### Finding the biaxial strain in the (001) plane at which Ga3InAs4 (Amm2) reached a chosen mean nearest-neighbour distance

Using SevenNet-0 in SevenNet, we searched for the biaxial strain in the (001) plane at which the mean nearest-neighbour distance of Ga3InAs4 (Amm2) came to 2.528 Å, within 0.002 Å. For this question, the available settings were 0, +1.5, +3 and +4.5 %, and each run used one of these values.

A first run was made at +4.5 %. It gave 2.551 Å.

At this point the value was too high. From physics, stretching a crystal usually moves its atoms apart. Following this, +1.5 % was run next and gave 2.528 Å.

This was within the tolerance of the target, so the search ended.